Cd2SO (P4/mmm): finding the biaxial strain in the (110) plane that gives the wanted band gap

At which biaxial strain in the (110) plane does the band gap of Cd2SO (P4/mmm) come to 0.541 eV, within 0.006 eV? We run r2SCAN+D4 calculations in the unnamed code to find out. The crystal structures come from an earlier relaxation with r2SCAN. We restrict the search to -1, -0.5, 0, +0.5 and +1 %, since the setup allows runs at these settings only.

At 0 %, the first calculation yields 0.604 eV. Too high so far. To learn which way to go, we add a run at +1 %, which gives 0.542 eV. The result matches 0.541 eV within the tolerance, and the search stops after two runs.